A crystal with a prescribed refractive index from among crystals of four elements

Which of 8 crystals of four elements reaches a refractive index of 1.677, within 0.030? To answer this, I computed the refractive index of one candidate at a time with PBEsol in VASP 6.6.1.

Table 1 lists the band gap of each candidate, taken from earlier calculations.

| candidate | structure | band gap (eV) |
|---|---|---|
| RbKTc2O8 | I-4 | 3.503 |
| BaSrTi2O6 | Imm2 | 1.964 |
| Rb2KTaO8 | I-42m | 3.155 |
| HfSi2SnO8 | Immm | 2.516 |
| Hf2TiGeO8 | P2/m | 2.127 |
| Ca2TiSnO6 | Fm-3m | 3.203 |
| Cs3BiSbBr9 | P3m1 | 2.080 |
| Sr2ZrHfO6 | P4/mmm | 3.416 |

I chose candidates using a trend seen in earlier results for crystals of four elements: those with a larger band gap mostly have a lower refractive index.

I began with Ca2TiSnO6 and found a refractive index of 2.217.

Since the result is above the target, the next candidate was RbKTc2O8, with a larger band gap of 3.503 eV. This gave 1.667.

The crystal thus meets the criterion, and the search was complete after two runs.